The task is to find the pressure at which Ru3Mo2 (P-3m1) has a volume per atom of 14.21 Å³, within 0.02 Å³. The runs use PBEsol in VASP 6.6.1. Only the following settings are available: 0, 2.5, 5 and 10 GPa.

The first run is at 10 GPa. It gives 13.79 Å³.

Because pressure lowers the volume per atom and the current value is too low, the next setting to try is 2.5 GPa. This yields 14.10 Å³.

A straight line through the last two runs reaches the target at about -0.2 GPa. The nearest available setting is 0 GPa. It gives 14.22 Å³.

The result is close enough to the target 14.21 Å³. No further run is needed.

Below is every run from the text above, in the order of calculation.

| pressure (GPa) | volume per atom (Å³) |
|---|---|
| 10 | 13.79 |
| 2.5 | 14.10 |
| 0 | 14.22 |